# Screening of crystals of space group P-3m1 by effective hole mass

Which of 10 crystals of space group P-3m1 has an effective hole mass of 0.19 mₑ, within 0.04 mₑ? The effective hole mass is calculated with PBEsol in GPAW 26.7.0 for one candidate at a time. The minimum direct gap of the candidates, as obtained in earlier calculations, is summarised in the following table.

```
candidate  minimum direct gap (eV)
CaMg2N2                      2.132
Mg3As2                       0.913
KAgBr2                       2.222
RbAgCl2                      2.491
Lu2O3                        3.762
HfSn2O6                      2.304
Hf2TiO6                      2.001
KAgI2                        2.277
KAgCl2                       2.598
Mg2SnS3                      1.335
```

Among crystals of space group P-3m1, a larger minimum direct gap mostly goes with a larger effective hole mass, according to earlier results. The search makes use of this. First, Hf2TiO6 is calculated, giving an effective hole mass of 0.70 mₑ. This result is too high, so the next candidate has a smaller minimum direct gap: Mg3As2, with 0.913 eV. It gives 0.17 mₑ. The crystal therefore meets the requirement, and no further candidate is examined.